Finding the pressure at which Ba2TiSnO6 (P4/mmm) reaches a given volume per atom

At what pressure does the volume per atom of Ba2TiSnO6 (P4/mmm) reach 13.246 Å³, to within 0.040 Å³? We answer this with calculations using SevenNet-l3i5 in SevenNet. We are restricted to the settings 0, 3, 6, 9 and 12 GPa, and no other runs can be performed.

Starting at 0 GPa, we find 13.893 Å³. At this stage the value is too high. It is known that pressure lowers the volume per atom, and so the setting 6 GPa should bring the value closer to the target. The run gives 13.387 Å³. From a linear estimate through the last two runs, the target should lie near 7.7 GPa. The closest setting on offer is 9 GPa, which gives 13.168 Å³. The search therefore ends without a setting that satisfies the tolerance. Between the neighbouring settings 6 GPa and 9 GPa the result passes through the target of 13.246 Å³, but neither run lands close enough to it. The best we can offer is 9 GPa, with 13.168 Å³. Interpolating linearly between the two results, we would expect to reach the target at about 7.9 GPa.

The runs discussed so far are gathered here, listed in the order in which they were performed.

| pressure (GPa) | volume per atom (Å³) |
|---|---|
| 0 | 13.893 |
| 6 | 13.387 |
| 9 | 13.168 |